Searching crystals that contain tellurium for a wanted density

The goal is a density of 7.77 g/cm³, within 0.10 g/cm³. The candidates are 16 crystals that contain tellurium. We compute them one by one using PBE+D3(BJ) in VASP 6.6.1.

Before any run, we have the mean atomic mass of each candidate. It is listed below.

```
candidate,mean atomic mass (u)
ScSb3Te3Se3 (Cm),102.99
Ta2W2Te3Se5 (P3m1),125.60
Mo3SnTe8 (Pm),118.95
Bi4SbAs3Te6Se6 (Pm),121.09
Pt4Sn4Te3Se5S8 (Cm),95.39
BiSb7Te12 (R3m),129.62
NbTeS (P6_3mc),84.19
InTe (NiAs type),121.21
CuTe2Cl (P2_1/c),88.55
BiSb3Te4SeS (Cm),119.57
Ga2In2TeSe3 (P3m1),91.70
Ti2TeSe2S (P-3m1),68.89
ZrTiTe4 (P-3m1),108.25
Ge2Sn2TeSe3S4 (P3m1),72.95
YTaTe2Se2 (P-6m2),113.83
ZnBeTeSe (Pmm2),70.24
```

Earlier results give us a hint for crystals that contain tellurium. Those with a higher mean atomic mass mostly have a higher density as well. We let this guide the choice.

We calculate ZnBeTeSe first and get 5.24 g/cm³.

Below target. We go to Mo3SnTe8, with its higher mean atomic mass of 118.95 u, and get 7.80 g/cm³.

This is close enough to 7.77 g/cm³. So this crystal is the one we wanted.